Among 9 crystals of space group I-42m that contain selenium, we look for one whose density equals 4.078 g/cm³ within 0.030 g/cm³. VASP calculates the density at the r2SCAN level for one candidate at a time.

Each candidate's mean atomic mass is already known and appears below.

| candidate | mean atomic mass (u) |
|---|---|
| Al3GaSe4 | 58.32 |
| CdCu2GeSe4 | 78.50 |
| GaCd2AgSe4 | 89.79 |
| NbCu3Se4 | 74.93 |
| Mn2GaAgSe4 | 75.42 |
| CdCu2SiSe4 | 72.93 |
| BaAg2GeSe4 | 92.70 |
| CdCu2SnSe4 | 84.26 |
| Cu2HgSnSe4 | 95.28 |

Within crystals of space group I-42m that contain selenium, a higher mean atomic mass mostly means a higher density, as earlier results show. This trend steers the selection. The search begins with CdCu2SnSe4. Its density comes out at 5.693 g/cm³. The result exceeds the target. We move to a lower mean atomic mass and take Al3GaSe4 (58.32 u), which yields 4.073 g/cm³. This crystal satisfies the target of 4.078 g/cm³ within the tolerance, and the search closes after two runs.